This workflow looks for the pressure that brings the volume per atom of CsLuBr2Cl2 (R3m) to 33.0 Å³, allowing a deviation of 0.1 Å³, and answers the question with SevenNet-l3i5 calculations in SevenNet. Calculations are limited to a fixed set of settings, namely 0, 0.5, 1, 1.5 and 2 GPa.

The first run, at 0 GPa, gives 34.8 Å³. The latest result is too high. The next setting is taken from the side indicated by the fact that pressure lowers the volume per atom, so the search proceeds to 1 GPa, where the value is 33.2 Å³. The last step moved the value in the right direction but not far enough, so the next run goes further, to 1.5 GPa, and gives 32.6 Å³. No available setting meets the tolerance. The target of 33.0 Å³ lies between the results of the neighbouring settings 1 GPa and 1.5 GPa, but both miss it by too much. Of the two, 1 GPa comes closest with 33.2 Å³, and linear interpolation places the target at roughly 1.17 GPa.

The table below lists every run described above, in the order in which it was made.

| pressure (GPa) | volume per atom (Å³) |
|---|---|
| 0 | 34.8 |
| 1 | 33.2 |
| 1.5 | 32.6 |